### In-plane stress of TiSnPb2O6 (Pmm2) as a function of biaxial strain in the (001) plane

This section finds the biaxial strain in the (001) plane giving TiSnPb2O6 (Pmm2) an in-plane stress of -2.4 GPa, within 0.1 GPa, using PBEsol calculations in Quantum ESPRESSO. Calculations are available only at -2.4, -1.2, +1.2 and +2.4 %.

Run 1: +1.2 %, result 2.9 GPa. Value so far: too high. Physically, more stretching needs more tensile stress. The search therefore moves to -1.2 %, with the result -2.5 GPa. This is within the tolerance, and the search ends. An exact value of -2.4 GPa corresponds, by interpolation, to about -1.16 %.